The aim is to find, by calculation with rev-vdW-DF2 in VASP, the biaxial strain in the (001) plane for which the density of AuCl3 (P2_1/c) equals 4.74 g/cm³ within 0.01 g/cm³. Calculations are available at 0, +1, +2 and +3 % and at no other settings.

The search opens with a run at +1 %, which gives 4.82 g/cm³.

With the current result too high, the next step follows from the fact that stretching a crystal usually lowers its density. That step is +3 %, and its value is 4.74 g/cm³.

With 4.74 g/cm³ at +3 %, the target of 4.74 g/cm³ is reached within the tolerance. The search took two runs.